**A screen of crystals of two elements for a chosen maximum zone-centre phonon frequency without LO shift**

We search 9 crystals of two elements for one with a maximum zone-centre phonon frequency without LO shift of 421.6 cm⁻¹ to within 10.0 cm⁻¹, running SCAN calculations in GPAW 26.7.0 one candidate at a time.

Here is the mean nearest-neighbour distance of each candidate, as found in earlier calculations.

| candidate | structure | mean nearest-neighbour distance (Å) |
|---|---|---|
| ZrRu | CsCl type | 2.82 |
| CeO2 | fluorite | 2.35 |
| CdO | zinc blende | 2.19 |
| SiGe | Pmma | 2.38 |
| Al3Rh | Cu3Au type | 2.72 |
| Li2Se | antifluorite | 2.60 |
| SiGe | zinc blende | 2.40 |
| Si3Ge | R3m | 2.36 |
| YAu | CsCl type | 3.08 |

Earlier results for crystals of two elements show that those with a larger mean nearest-neighbour distance mostly have a lower maximum zone-centre phonon frequency without LO shift. We use this to guide the choice.

For ZrRu, the first candidate, we obtain 190.1 cm⁻¹.

With the result below the target, the next choice is CeO2, which has a smaller mean nearest-neighbour distance of 2.35 Å. Its result is 427.2 cm⁻¹.

This is close enough, so the search ends with this crystal after two runs.